I ask which of 11 indium-doped crystals has a change in volume per atom of 5.5 %, within 0.1 %, and calculate the change in volume per atom one candidate at a time with PET-OMat-S in UPET. The table gives the distance to the site's neighbours of every candidate, as obtained in earlier calculations.

```
candidate  crystal structure                                                              defect  mean distance to neighbours (Å)
SrTiO3                  Amm2                                          In-doped, cell of 30 atoms                           2.1297
GeSiC2                 P-4m2                                          In-doped, cell of 32 atoms                           2.1658
MgCdSn2P4                I-4                                          In-doped, cell of 32 atoms                           2.6047
LiFeAs                P4/nmm                                          In-doped, cell of 24 atoms                           2.8032
ScZnAlO4                 R3m  In-doped, −3% biaxial strain in the (0001) plane, cell of 28 atoms                           2.0961
Si6Ge5C                 Pmm2                                          In-doped, cell of 24 atoms                           2.5412
MgPd2Pt5              I4/mmm                                          In-doped, cell of 32 atoms                           2.8379
Al5As4P                  R3m                                          In-doped, cell of 30 atoms                           2.6259
Ni2SiO4               spinel                                          In-doped, cell of 28 atoms                           2.0451
ScAlO3                   R32                                          In-doped, cell of 40 atoms                           2.1794
Al2O3                   R-3c                                          In-doped, cell of 40 atoms                           2.1321
```

In earlier results for indium-doped crystals, candidates with a larger distance to the site's neighbours mostly showed a smaller change in volume per atom. I choose the next candidate accordingly. I begin with In-doped Al5As4P and find a change in volume per atom of 1.5 %. With the result below the target, I move to In-doped Ni2SiO4, whose distance to the site's neighbours of 2.0451 Å is smaller. The calculation gives 5.5 %. This crystal matches the target of 5.5 % within the tolerance, so it is the one I was looking for. The search took two runs.